Setting the biaxial strain in the (0001) plane to match a wanted in-plane stress for SiC (P6_3mc)

Goal of this workflow: an in-plane stress of −5.869 GPa (within 1.000 GPa) for SiC (P6_3mc), reached by adjusting the biaxial strain in the (0001) plane. Each run is a PET-OMat-S calculation in UPET. The set of settings that can be run is fixed to -2, -1, +1 and +2 %.

We start at −2 % and get −12.600 GPa. The result so far is too low. Since more stretching needs more tensile stress, the next run moves to +1 %, which gives 5.430 GPa. Drawing a straight line through the last two points puts the target near −0.9 %. We run at −1 %, the closest setting we can use, and get −6.055 GPa. This is within the tolerance of the target, so the search stops here.